# Setting the strain normal to the plane of Si6Ge7Sn (C2) by adjusting the biaxial strain in the (100) plane

The question here is at which biaxial strain in the (100) plane the strain normal to the plane of Si6Ge7Sn (C2) reaches 0.45 %, to within 0.09 %. We answer it with PET-OMAD-S calculations in UPET. Only the settings -1, -0.5, +0.5 and +1 % are available for runs.

The first run, at +1 %, gives -0.85 %.

So far the result is too low, and we know that a crystal that is stretched in a plane usually gets thinner across it. That points to +0.5 % as the next setting. It gives -0.42 %.

From a straight line through the last two runs, the target should lie near -0.51 %. A run at -0.5 %, the nearest setting on offer, gives 0.44 %.

The result lies within the tolerance, which ends the search after three runs.